Task for SnPb2SeS2 (P3m1): tune the biaxial strain in the (0001) plane until the density hits 6.873 g/cm³, within 0.005 g/cm³. All runs use PBE in VASP 6.6.1. The only settings we can calculate are -0.5, 0, +0.5 and +1 %.

We begin with +0.5 %, which yields 6.806 g/cm³. The value so far is too low. Since stretching a crystal usually lowers its density, the next run moves to −0.5 %, which gives 6.875 g/cm³. That is within the tolerance. The search takes two runs in total.